Goal: a lattice parameter c of 10.7488 Å (tolerance 0.0300 Å) for CaFeSO (Cmc2_1), by adjusting the pressure. Method: revTPSS in VASP. In this setup, runs are possible only at 0, 2, 4 and 8 GPa.

I started at 0 GPa and obtained 11.0363 Å. The last value was too high. Because pressure usually shortens the lattice parameters, I chose 2 GPa for the next run, and it gave 10.8871 Å.

A straight line through the last two runs reaches the target at about 3.9 GPa. The nearest available setting is 4 GPa, which gave 10.7381 Å. The result lies within the tolerance of the target, so no further runs are needed.